## A search over crystals of 5 elements for a set shear modulus

This example searches among 11 crystals of 5 elements. The goal is a shear modulus of 22.58 GPa, within 2.00 GPa. Each run calculates one candidate with CHGNet 0.3.0 in the chgnet package.

We already know the volume per atom of every candidate from earlier calculations. The values are as follows.

```
candidate       structure  volume per atom (Å³)
CsYWMoO8             P3m1                  22.8
NaLaTaAlO6          F-43m                  11.8
SrMgMoPbO6            I-4                  13.0
ZrHfNbMoO8             P2                  14.2
TiZn2Ni2SiO8         Imm2                  10.4
Ba2Fe2H2Se2O       I4/mmm                  19.4
ZrTiCoNiO6             R3                  11.1
Li4MnFe3As4O16         Pm                  11.8
NaTiAgWO6              R3                  11.9
Ba2Fe2Se2Cl2O      I4/mmm                  22.9
LaScAlBiO6             R3                  12.4
```

To choose, we look at earlier results for crystals of 5 elements. There, a lower shear modulus mostly goes with a larger volume per atom.

1. The search begins with Ba2Fe2H2Se2O, which gives 17.96 GPa.
2. Too low. We move to a smaller volume per atom and choose ZrHfNbMoO8 (14.2 Å³). This gives 23.38 GPa.

So this is the crystal we wanted. The search took two runs.